### A target volume per atom among crystals of space group R3m

The aim is to find, among 11 crystals of space group R3m, a crystal whose volume per atom comes to 11.589 Å³ within 0.900 Å³. The volume per atom of one candidate at a time is calculated with optB88-vdW in CP2K 2026.2. The known mean atomic masses of the candidates are given in the table that follows.

| candidate | mean atomic mass (u) |
|---|---|
| InGaZnO4 | 44.85 |
| CuSbS2 | 62.36 |
| PtSiSnC | 88.47 |
| GaB4N5 | 18.30 |
| Al2O3 | 20.39 |
| Sc2GeSnTe5 | 102.14 |
| NbS2 | 52.34 |
| CuSbTe2 | 110.13 |
| In3Pt2Sn | 142.22 |
| Al3In2As3P2 | 59.73 |
| Si3SnPbC3 | 55.77 |

The choice of candidates followed a trend seen in earlier results for crystals of space group R3m, where a higher mean atomic mass mostly comes with a larger volume per atom.

1. The first candidate is PtSiSnC, which gives 15.908 Å³.
2. Since the value lies above the target, the search moves to a lower mean atomic mass and takes CuSbS2 (62.36 u), which yields 23.025 Å³.
3. Contrary to the rule of thumb, CuSbS2 took the value further from the target. The mean atomic mass evidently does not decide the outcome by itself, and the search goes on. Being above the target, this calls for a lower mean atomic mass. The next candidate is therefore GaB4N5, whose mean atomic mass of 18.30 u leads to 7.054 Å³.
4. A linear estimate from the last two results suggests a mean atomic mass of about 30.81 u. Among the crystals not yet calculated, Al2O3 is the closest, at 20.39 u, and its result is 9.220 Å³.
5. To bring the value up, the search turns to InGaZnO4, which has a higher mean atomic mass of 44.85 u. Its result is 12.213 Å³.

That result matches the target of 11.589 Å³, so this crystal is the one that was sought.